For LaClO (P4/nmm), the biaxial strain in the (001) plane giving a minimum direct gap of 4.17 eV within 0.01 eV is located with PBE calculations in Elk. Calculations can be carried out only at -3, -1.5, 0, +1.5 and +3 %.

At +1.5 %, a value of 4.15 eV is obtained. Too low. A second run at -1.5 % is needed to establish the direction and gives 4.01 eV. Going the other way, a run at +3 % gives 4.21 eV. The target of 4.17 eV is bracketed by the adjacent settings +1.5 % and +3 %, neither of which is close enough. The best available result is therefore 4.15 eV, from +1.5 %. A straight line between the two results reaches 4.17 eV at approximately +2.0 %.